### Matching a target band gap in Mg2Hg2SeS3 (R3m) by varying the thickness of a film with (11-20) faces

The thickness of a film with (11-20) faces is sought at which the band gap of Mg2Hg2SeS3 (R3m) reaches 1.998 eV, within 0.030 eV. This is answered by calculations with r2SCAN in the unnamed code. Runs are possible only at 4.2, 6.3, 8.4 and 10.5 Å.

The first run is made at 6.3 Å. It gives 2.069 eV. This result is too high. To find the direction, a second run is needed. At 10.5 Å, it gives 1.733 eV. The target is bracketed by 6.3 Å and 10.5 Å. A setting in between, 8.4 Å, is taken. It gives 2.004 eV. This is within the tolerance, and the search ends.